Which pressure brings the lattice parameter c of AlGe2SbTe5 (P3m1) to 16.76 Å, within 0.01 Å? rev-vdW-DF2 calculations in Quantum ESPRESSO are made at several settings to find out. The available settings are limited to 0, 0.5, 1 and 1.5 GPa.

The first run, at 1 GPa, gives 16.67 Å. It is known that pressure usually shortens the lattice parameters. The value so far being too low, 0 GPa was chosen next and gave 16.87 Å.

By a straight line through the two latest values, the target lies at about 0.55 GPa. At 0.5 GPa, the nearest setting, the result is 16.76 Å. The value is close enough to the target, so no further run is needed. The search took three runs.